**A target density among crystals of space group Cm that contain oxygen**

Calculations with MACE-MPA-0 in MACE 0.3.16 are used to find which of 12 crystals of space group Cm that contain oxygen reaches a density of 6.411 g/cm³, within 0.100 g/cm³. We go through the candidates one by one. We start from what is known. The following table lists the mean atomic mass of each candidate.

| candidate | mean atomic mass (u) |
|---|---|
| Sc2AlBiO6 | 42.2 |
| ZrTiN2O | 36.6 |
| Ta3NbN4O4 | 63.0 |
| Zr2Si2SO7 | 31.9 |
| Ga2Cd3SnO8 | 51.7 |
| NaLaZrHfO6 | 52.8 |
| Y3ScSi6N8O6 | 28.7 |
| Zn4Se3O | 64.3 |
| Mg2Al3GaO8 | 23.4 |
| HfTi2O5 | 44.3 |
| Sc2TiSnO7 | 33.5 |
| Li3Al2GaO6 | 20.0 |

A trend from earlier results guides the choice. Among crystals of space group Cm that contain oxygen, those whose mean atomic mass is higher mostly have a density that is higher.

We start the search with Sc2TiSnO7 and obtain 3.931 g/cm³.

We are below the target, so the next crystal should have a higher mean atomic mass. Ta3NbN4O4 fits, with 63.0 u, and gives 7.513 g/cm³.

From the last two points, a straight line gives a mean atomic mass of about 53.9 u for the target. We pick NaLaZrHfO6, whose mean atomic mass of 52.8 u is nearest, and obtain 6.405 g/cm³.

That is close enough to 6.411 g/cm³, and the search ends with this crystal.